Goal: a volume per atom of 8.67 Å³ for AlN (rock salt), within 0.01 Å³, by tuning the biaxial strain in the (001) plane. Calculations: MEAM in LAMMPS. My runs have to be done at one of -0.5, 0, +0.5 and +1 %.

Starting at 0 %, I get 8.56 Å³. Result is too low. From physics, stretching a crystal usually gives it more volume. Next I ran +0.5 %, and it gave 8.62 Å³. Drawing a straight line through the last two points puts the target near +0.92 %. At +1 %, the nearest available, the result is 8.67 Å³. Good enough: the result is within tolerance, and I made three runs in total.